A search was made for the biaxial strain in the (001) plane at which the density of Si3GeC2 (Imm2) equals 3.95 g/cm³ to within 0.01 g/cm³, using PBEsol as implemented in Quantum ESPRESSO. Calculations are available only at -4.5, -3, -1.5 and 0 %, so the search is confined to these settings.

A first run at −4.5 % produces 4.11 g/cm³.

It is known that stretching a crystal usually lowers its density. As the result so far was too high, the search continued with −1.5 %, yielding 3.95 g/cm³. This is close enough to the target of 3.95 g/cm³, and the search ended after two runs.